**Screening crystals that contain strontium for a target formation energy**

Out of 10 crystals that contain strontium, I wanted one whose formation energy came to -3.287 eV/atom within 0.040 eV/atom. I ran MACE-MPA-0 calculations in MACE 0.3.16, one candidate after another.

I started from the mean nearest-neighbour distance values that earlier calculations had produced for the candidates:

```
candidate,mean nearest-neighbour distance (Å)
Sr2ZrPbO6 (Fm-3m),2.273
Sr2MgTeO6 (Fm-3m),2.131
Sr2TaSnO6 (P4/mmm),2.194
Sr3ZnPtO6 (R-3c),2.192
Na2SrSnO4 (P-6m2),2.191
SrTiSnPbO6 (Pmmm),2.157
Sr3Ti2SnO9 (Cmmm),2.121
Sr2TiIrO6 (P4/mmm),2.136
BaSrZrTiO6 (Pmm2),2.124
BaSrTi2O6 (Imm2),2.062
```

Among crystals that contain strontium, earlier results showed mean nearest-neighbour distance and formation energy mostly rising together: a larger mean nearest-neighbour distance usually meant a higher formation energy. This guided the choice.

First I calculated Na2SrSnO4. Its formation energy was -1.875 eV/atom.

Since the value was too high, I went for BaSrTi2O6, with a smaller mean nearest-neighbour distance of 2.062 Å. It came out at -3.257 eV/atom.

That was within the tolerance of the target, so this crystal was the one I was looking for.